Among 9 crystals of space group C2/m that contain silicon, we look for one that reaches a density of states near the Fermi level of 0.24 states/eV per atom, within 0.01 states/eV per atom, calculating each candidate with r2SCAN in VASP. We use crystal structures that PBEsol relaxed beforehand.

For every candidate, we already know the mean atomic mass, listed here:

| candidate | mean atomic mass (u) |
|---|---|
| WMoSi4 | 65.4 |
| TaReSi2Pb2 | 139.6 |
| Pt4SiGe | 146.8 |
| Ti2SiGe | 49.1 |
| NbWSi4 | 64.8 |
| Pd4SiGe | 87.7 |
| CaZrMn4Si4 | 46.3 |
| ZrHfCo4Si4 | 61.8 |
| Ni4SiGe | 55.9 |

Earlier results for crystals of space group C2/m that contain silicon guide the search. In these crystals, the density of states near the Fermi level is mostly lower when the mean atomic mass is higher.

The first candidate, Ti2SiGe, gives 0.49 states/eV per atom. The result lies above the target. We therefore turn to TaReSi2Pb2, whose mean atomic mass of 139.6 u is higher, and obtain 0.30 states/eV per atom. This is too high, so the next candidate has a higher mean atomic mass: Pt4SiGe, with 146.8 u. It gives 0.24 states/eV per atom. That matches the target of 0.24 states/eV per atom, and the search stops after three runs.